We wish to identify which of 8 crystals that contain manganese comes within 7.00 cm⁻¹ of a maximum zone-centre phonon frequency without LO shift of 163.34 cm⁻¹. Each candidate is calculated separately in the unnamed plane-wave code with PBEsol.

We already know the mean atomic mass of all candidates. It is listed below.

```
candidate    structure  mean atomic mass (u)
BaMn2In2        I4/mmm                  95.4
MnAl2Si       P6_3/mmc                  34.2
BaMn2Si2        I4/mmm                  60.7
Ba2Mn2As2O    P6_3/mmc                  78.6
MnInAsSe           R3m                  80.9
MnNi3       Cu3Au type                  57.8
ZrMnIrGe         F-43m                 102.8
Mn2FeAs6C6       P-31m                  45.8
```

To choose among the candidates, we can draw on earlier results for crystals that contain manganese. In these, crystals with a higher mean atomic mass mostly have a lower maximum zone-centre phonon frequency without LO shift.

We begin with Ba2Mn2As2O. Its maximum zone-centre phonon frequency without LO shift comes out as 393.96 cm⁻¹.

We are above the target, so we look for a higher mean atomic mass. The choice falls on BaMn2In2, with 95.4 u, which gives 165.99 cm⁻¹.

Since the value lies within the tolerance, this is the crystal we set out to find. In total the search required two runs.